**Screening crystals that contain bromine for a target minimum direct gap**

This memo tracks a search over 9 crystals that contain bromine. Target minimum direct gap: 1.86 eV, within 0.10 eV. Runs use LAK in VASP, one crystal at a time. Geometry relaxation was done with a different method, PBE, before these calculations.

The table lists the known mean atomic mass of each candidate.

```
candidate    structure  mean atomic mass (u)
Li4H3BrO3       P2_1/m                  14.4
CsPbBr2Cl       P4/mmm                 107.1
Cs2ZnPbBr6        I4/m                 101.8
Ca2PbBr6         P-3m1                  85.2
LiTlBr2         P4/mmm                  92.8
KBr          rock salt                  59.5
Cs2SnI4Br2        Imm2                 116.9
Cd3Br2Cl2F2       Fmmm                  67.3
KTlBr2           P-3m1                 100.8
```

Earlier results on crystals that contain bromine are used here. In that group, the minimum direct gap is mostly smaller where the mean atomic mass is higher. Ca2PbBr6 is calculated first and gives 4.04 eV. Too high. Next is a crystal with a higher mean atomic mass: Cs2SnI4Br2, at 116.9 u. It gives 0.92 eV. Linear estimate from the last two results: mean atomic mass near 107.3 u. Closest remaining candidate: CsPbBr2Cl, at 107.1 u. Result: 2.48 eV. The search ends here without a match. The expected mean atomic mass lies between 107.1 u and 116.9 u. This follows from the data collected and the rule used to pick candidates. The untried candidates all lie outside this range. CsPbBr2Cl came closest, with 2.48 eV.